One candidate at a time, PET-OMAD-S calculations in UPET 0.3.1 give the linear thermal expansion coefficient at 300 K of 12 crystals of space group I-4m2 that contain phosphorus, until one reaches 6.0 ×10⁻⁶/K within 0.1 ×10⁻⁶/K. Previous calculations supply the following values of formation energy:

```
candidate  formation energy (eV/atom)
AlIn2Sb2P                      -0.108
GaIn2AsP2                      -0.236
Al2GaP3                        -0.511
GaIn2Sb2P                      -0.106
AlB2AsP2                       -0.182
Al3Sb2P                        -0.217
B3PN2                          -0.630
AlIn2P3                        -0.313
Al2InAs2P                      -0.375
In3As2P                        -0.196
Al2BAsP2                       -0.236
AlGa2SbP2                      -0.315
```

Within crystals of space group I-4m2 that contain phosphorus, earlier results link a higher formation energy to a larger linear thermal expansion coefficient at 300 K in most cases. This points the search to the next candidate.

For Al2BAsP2, calculated first, the result is 4.0 ×10⁻⁶/K.

To raise the result, we choose GaIn2Sb2P, whose formation energy of -0.106 eV/atom is higher. The calculation gives 6.1 ×10⁻⁶/K.

That settles the search: this crystal is the one wanted.